### Finding a crystal with a set bulk modulus among crystals that contain zinc

There are 15 candidates, all crystals that contain zinc. The goal is a bulk modulus of 149.08 GPa, with a tolerance of 5.00 GPa. Calculations use PET-OMat-S in UPET 0.3.1, one crystal at a time.

Earlier calculations give the volume per atom of each candidate:

```
candidate,structure,volume per atom (Å³)
ZnFeCo4S8,F-43m,15.618
ZnCd3Te2Se2,P3m1,31.379
ZnWPb2O6,Fm-3m,13.348
ZnRu3N,Pm-3m,12.824
Zn2Re2O7,Fd-3m,11.918
Mg3ZnC4N8,C2,14.125
Zn3TeS2,P3m1,23.180
Hf3Zn2Ga3Co,P-6,16.633
ZnHg2Se3,C2,27.230
ZnCdW2Se8,P2,23.122
MgZnSe2,P3m1,25.312
Zn2AuIrGe2,R3m,18.498
ZnTl2Br4,P2_1,36.613
Zn2CdHgTe4,Cm,32.957
ZnSiH6,Imma,12.056
```

Among crystals that contain zinc, a larger volume per atom mostly goes with a lower bulk modulus. Earlier results show this. The choice of candidate follows it.

The search starts with ZnCd3Te2Se2. The result is 40.50 GPa.

Too low. Hf3Zn2Ga3Co, with a smaller volume per atom of 16.633 Å³, comes next. It yields 114.29 GPa.

The result is too low. Next is ZnSiH6, with a smaller volume per atom (12.056 Å³). It gives 24.81 GPa.

The result for ZnSiH6 moved away from the target. This goes against the rule of thumb. The volume per atom alone does not decide the outcome. The next candidate, Zn2Re2O7, has a smaller volume per atom of 11.918 Å³, since the last result was too low. It gives 150.61 GPa.

This crystal fits the requirement. No further candidates are needed.